At which strain along [11-20] under uniaxial stress does the transverse strain of HfTi2Nb2N5 (R-3m) reach -0.72 %, within 0.07 %? Calculations with PET-MAD-S 1.6 in UPET can answer this. Runs were possible at a fixed set of settings only. These were -2.4, -1.2, +1.2 and +2.4 %.

At -1.2 %, the calculation gives 0.38 %.

The search tries +1.2 % next and gets -0.35 %. The reason for this choice is simple. The value was too high, and a crystal that is stretched in one direction usually shrinks across it.

A linear estimate from the last two results points to about +2.4 %. We run the closest setting, +2.4 %, and get -0.71 %.

The target is reached, and the search ends after three runs.